We want the biaxial strain in the (100) plane at which TiWMo2Te2Se6 (Cm) has a volume per atom of 20.71 Å³. A deviation of up to 0.03 Å³ is acceptable. The calculations use PBE+D3(BJ) in VASP 6.6.1. The allowed settings are -1, -0.5, 0, +0.5 and +1 %, and no others.

A first calculation at 0 % yields 21.06 Å³. We have a value that is too high. It is known that stretching a crystal usually gives it more volume. That points the search toward -0.5 %. With -0.5 % we obtain 20.90 Å³. A straight line through the last two runs reaches the target at about -1.09 %. The nearest available setting is -1 %. It gives 20.73 Å³. The tolerance is met. The search took three runs.

The table that follows repeats each run described above. The runs are given in the order in which they were made.

| strain (%) | volume per atom (Å³) |
|---|---|
| 0 | 21.06 |
| -0.5 | 20.90 |
| -1 | 20.73 |